This search concerns Sc2AsPO8 (I-4m2): which strain along [100] under uniaxial stress gives a volume per atom of 11.302 Å³, within 0.010 Å³? Each run is a SevenNet-0+D3(BJ) calculation in SevenNet 0.13.0. We can only run the calculations at 0, +1, +2 and +3 %.

At +1 %, the first result is 11.234 Å³. The value so far is too low. Since stretching a crystal usually gives it more volume, we move to +2 %, which gives 11.304 Å³. This is within the tolerance, so the search ends here. The runs, interpolated, would give exactly 11.302 Å³ at about +1.97 %.